Using PBE in the unnamed plane-wave code, we look for the biaxial strain in the plane normal to [001] that brings the band gap of TiO2 (anatase) to 2.29 eV, within 0.01 eV. The set of allowed settings is limited to -3, -2.4, -1.8, -1.2, -0.6 and 0 %.

At 0 %, the first run gives a value of 2.13 eV. The first run was made at an extreme setting, and the result was below the target. This leaves settings on one side only. We therefore try -1.2 % next and obtain 2.25 eV. Following a straight line through the last two points, the target should lie near -1.60 %. So the next run is at -1.8 %, the closest setting, and gives 2.31 eV. No available setting meets the tolerance. The neighbouring settings -1.8 % and -1.2 % give results on either side of 2.29 eV, and of these -1.8 % comes closest with 2.31 eV. Interpolating linearly between them, the target would be reached at about -1.60 %.

The following table shows each of the runs described above, in chronological order.

```
strain (%),band gap (eV)
0,2.13
-1.2,2.25
-1.8,2.31
```